## SiC (wurtzite): finding the strain along [0001] under uniaxial stress that gives a target transverse strain

The aim was a transverse strain of 0.34 % for SiC (wurtzite), within 0.07 %, by varying the strain along [0001] under uniaxial stress. Calculations used Vashishta in LAMMPS 22 Jul 2025. Only -2.4, -1.2, +1.2 and +2.4 % are available as settings for the runs.

The run at -2.4 % gives 0.68 %. The current result is too high. Because a crystal that is stretched in one direction usually shrinks across it, the search moved to -1.2 %, which gave 0.33 %. This is within the tolerance, and the search ends.